### Screening crystals of space group R3 that contain silicon for a target mean nearest-neighbour distance

One of 10 crystals of space group R3 that contain silicon is wanted whose mean nearest-neighbour distance is 2.2847 Å within 0.0040 Å. The mean nearest-neighbour distance comes from PBE runs in SIESTA, one crystal per run.

For all candidates, the mean atomic mass is known in advance:

```
candidate  mean atomic mass (u)
Co3PtSi4                  60.53
Ni3Si4Ge                  45.13
Ru4SiGe3                  81.28
Ni4Si3Ge                  48.96
CoNi3Si4                  43.42
Co3PdSi4                  49.44
Co3NiSi4                  43.48
NiRu3Si4                  59.28
Mn3FeSi4                  41.62
Co4Si3Ge                  49.08
```

In earlier results for crystals of space group R3 that contain silicon, mean atomic masses and mean nearest-neighbour distances mostly rise together: a higher mean atomic mass, a larger mean nearest-neighbour distance. The selection follows this trend. We start with Ni4Si3Ge and obtain 2.3939 Å. The result is above the target. We move to a lower mean atomic mass and take Mn3FeSi4 (41.62 u), which gives 2.2851 Å. The crystal fits the target 2.2847 Å. The search is finished.